Target: a volume per atom of 33.9 Å³ for CsPbCl3 (cubic perovskite), within 0.1 Å³. Calculations with LDA in the unnamed code search over uniaxial strain along z. Runs can be made at 0, +0.6, +1.2, +1.8, +2.4 and +3 % and at no other settings.

The search starts at 0 % and gets 33.6 Å³. Because stretching a crystal usually gives it more volume, a value that is too low points to +1.2 %. That setting gives 34.1 Å³. The last two runs, joined by a straight line, point to about +0.72 %. +0.6 % is the closest available and gives 33.9 Å³. That meets the target of 33.9 Å³ within tolerance. The search stops here, after three runs.

The table below lists each run in the order it was made.

| strain (%) | volume per atom (Å³) |
|---|---|
| 0 | 33.6 |
| 1.2 | 34.1 |
| 0.6 | 33.9 |